Search over biaxial strain in the (001) plane for a set volume per atom in MnCoNi6 (C2/m)

The target is a volume per atom of 11.161 Å³ for MnCoNi6 (C2/m), with a tolerance of 0.010 Å³. The setting varied is biaxial strain in the (001) plane. Each run is a PBE calculation in VASP. The settings that can be computed are -1, -0.5, 0, +0.5 and +1 %.

At +0.5 %, the first result is 11.219 Å³.

A value that is too high calls for a change of setting. It is known that stretching a crystal usually gives it more volume. This points to -0.5 %. With -0.5 %, the value is 11.101 Å³.

By a straight line through the last two results, the target lies at about +0.01 %. 0 % is the nearest setting that can be used. It gives 11.160 Å³.

This is within the tolerance of the target. The search ends.